The search is for one of 14 crystals of four elements with a transverse speed of sound of 3.8 km/s, give or take 0.1 km/s. Each candidate is calculated in turn with MACE-MPA-0 in MACE. The mean nearest-neighbour distance of every candidate is known from previous calculations. Here they are:

```
candidate            mean nearest-neighbour distance (Å)
Al2Ni2Cu3Ag3 (Pm)                                  2.577
Ta2Nb2SiC3 (R3m)                                   2.265
HfWCN (R3m)                                        2.200
Sr2HfNbO6 (P4/mmm)                                 2.223
TaReTe2S2 (Imm2)                                   2.519
Li4Zn4AsP3 (P-43m)                                 2.508
Ca2AlRuO6 (Fm-3m)                                  2.052
CdPbTeSe (R3m)                                     3.013
Mg3CdTe3Se (Pmm2)                                  2.721
CaLaAl2O6 (Fm-3m)                                  2.053
Ni6Cu2AuSn3 (P-3m1)                                2.571
SiGeS3O (P1)                                       1.928
YMg2PO6 (Cc)                                       1.826
AlGa7C2O8 (P1)                                     1.879
```

The choice is guided by a pattern seen earlier in crystals of four elements. Those whose mean nearest-neighbour distance is larger mostly have a lower transverse speed of sound.

The search begins with CdPbTeSe, giving 1.4 km/s. The result is below the target, so we turn to a crystal with a smaller mean nearest-neighbour distance, namely Ca2AlRuO6 (2.052 Å), which gives 4.1 km/s. The last two results, joined by a straight line, reach the target at a mean nearest-neighbour distance of about 2.159 Å. Among the remaining crystals, HfWCN is nearest with 2.200 Å, giving 2.8 km/s. A straight line through the last two results puts the target at a mean nearest-neighbour distance of about 2.086 Å. Of the crystals left, CaLaAl2O6 comes closest, at 2.053 Å, and it gives 3.8 km/s. With this result, the search is over: this is the crystal we wanted, found after four runs.